Finding the biaxial strain in the (0001) plane at which Ga3InS4 (P3m1) has the desired effective electron mass

The aim is to find the biaxial strain in the (0001) plane at which the effective electron mass of Ga3InS4 (P3m1) comes to 0.209 mₑ, within 0.004 mₑ. Calculations with r2SCAN+D3(BJ) in VASP are used for this. Calculations are possible at -1, 0, +1 and +2 % and at no other settings.

The search begins at +2 %, with a result of 0.200 mₑ. The first value, obtained at the extreme setting, falls short of the target. Only one side is left open, and the next run, with +1 %, gives 0.209 mₑ. This is within the tolerance, and the search ends here.